### Finding the pressure that gives Co4Si3Ge (R3) the wanted lattice parameter c

Here's a search for the pressure at which Co4Si3Ge (R3) has a lattice parameter c of 7.67 Å (tolerance 0.01 Å). All runs are r2SCAN, done in GPAW 26.7.0. For reference, the setup only allows runs at 0, 3, 6 and 12 GPa.

I started at 3 GPa and got 7.70 Å. As the value is too high and pressure usually shortens the lattice parameters, the search shifts to 12 GPa. That run gave 7.61 Å. From the last two runs, a linear estimate gives about 6.0 GPa. The next run is at 6 GPa, the closest setting available, and it gives 7.67 Å. That's within the tolerance, so the search is done.